Among 11 crystals that contain tin, a crystal with a minimum direct gap of 3.61 eV, within 0.10 eV, is sought. Each minimum direct gap comes from an HSE06 calculation in the unnamed plane-wave code, done one candidate after another. All calculations start from structures relaxed with r2SCAN.

Below, the known mean atomic mass is given for each candidate.

```
candidate   structure  mean atomic mass (u)
Ba2TiSnO6       Fm-3m                 53.72
GaAgSnS4          I-4                 60.65
SiGeSn2O8       I-4m2                 38.84
MgAg2SnSe4      I-42m                 84.33
SnC               R3m                 65.36
HfGe2SnO8         I-4                 47.54
Ti2SnPbO6      P4/mmm                 51.76
Cu2ZnSnS4       P-42c                 54.93
Mg2SnO4          Pbam                 33.05
AuSnAs             C2                130.20
Lu2SnTe         I-42d                149.06
```

In earlier results for crystals that contain tin, crystals with a higher mean atomic mass mostly show a smaller minimum direct gap, and the candidates are chosen accordingly.

1. GaAgSnS4 is the first candidate. Its minimum direct gap is 2.60 eV.
2. Since the result is too low, SiGeSn2O8 is chosen for its lower mean atomic mass (38.84 u). It gives 3.61 eV.

This matches the target of 3.61 eV within the tolerance, and after two runs the crystal sought has been found.